### Finding a crystal with the right net spin moment per atom among crystals of space group P4/mmm

Using r2SCAN in the unnamed plane-wave code, we calculate the net spin moment per atom of one candidate at a time, looking among 12 crystals of space group P4/mmm for one that gives 0.84 μB within 0.08 μB. The geometry of each crystal comes from an earlier relaxation with PBE, a separate method. Earlier calculations give the density of states near the Fermi level for every candidate, as shown in the following table.

| candidate | DOS within 0.2 eV of the Fermi level (states/eV per atom) |
|---|---|
| Fe2CoPd | 0.40 |
| Al2CoPt | 0.27 |
| Fe7NiN2 | 0.56 |
| CsLiCuF4 | 0.10 |
| Fe2NiRu | 0.92 |
| Ba2MoPbO6 | 0.27 |
| CoNi6Pt | 1.07 |
| NiPt | 1.03 |
| MnFe7N2 | 0.54 |
| FeHgPt2 | 0.54 |
| MnAl2Ni | 0.48 |
| Zn2Co6BN | 0.50 |

For crystals of space group P4/mmm, earlier results suggest that a higher density of states near the Fermi level usually goes with a larger net spin moment per atom. This helps us decide which candidate to try. Our first calculation is for NiPt, with a result of 0.65 μB. To bring the value up toward the target, we try CoNi6Pt, with a higher density of states near the Fermi level of 1.07 states/eV per atom. The result is 0.88 μB. This crystal matches the target closely enough, and the search is complete.